For W2Mo2Se5S3 (Cm), the biaxial strain in the (100) plane is sought at which the mean nearest-neighbour distance equals 2.470 Å to within 0.001 Å. Each run uses r2SCAN+D3(BJ) in VASP 6.6.1. The available settings are limited to -1, 0, +1 and +2 %.

A first calculation at 0 % gives 2.455 Å. So far the value is too low. The next setting, +1 %, is chosen on the side indicated by the fact that stretching a crystal usually moves its atoms apart, and it gives 2.462 Å. Drawing a straight line through the last two results gives about +2.1 % for the target. We use +2 %, the nearest available setting, and obtain 2.470 Å. With this result inside the tolerance, the search is complete after three runs.